# Finding the right strain along [111] under uniaxial stress for the lattice thermal conductivity at 300 K of SiC (zinc blende)

For SiC (zinc blende), we want a lattice thermal conductivity at 300 K of 495 W/(m K) (within 7 W/(m K)) and ask which strain along [111] under uniaxial stress gives it. Calculations with PBEsol in GPAW were used to find out. Only the settings -3, -1.5, 0, +1.5 and +3 % were possible for the runs.

The run at 0 % comes out at 463 W/(m K). Since this is too low and we do not yet know which way the value changes, we also ran +1.5 %, which gives 433 W/(m K).

Drawing a straight line through the last two results puts the target near −1.6 %, so we ran the closest available setting, −1.5 %, and got 496 W/(m K). That lies within the tolerance of the target, so no more runs are needed.